Which share of Te replaced by S puts the mean nearest-neighbour distance of ZnTe (zinc blende) at 2.4136 Å, allowing 0.0200 Å either way? Runs with Stillinger-Weber in LAMMPS provide the answer. Runs were possible at a fixed set of values, namely 0, 25, 50, 75 and 100 %.

The search begins at 0 %, which gives 2.6418 Å. Starting at one end of the range gave a value above the target. The search can now only go in one direction. It continues with 50 %. The result there is 2.4558 Å. Right direction, not far enough. The search continues at 75 %, which yields 2.4098 Å. That is within the tolerance, so the search ends here.

All of the calculations described so far appear below. They are listed in the order they were run.

| share replaced (%) | mean nearest-neighbour distance (Å) |
|---|---|
| 0 | 2.6418 |
| 50 | 2.4558 |
| 75 | 2.4098 |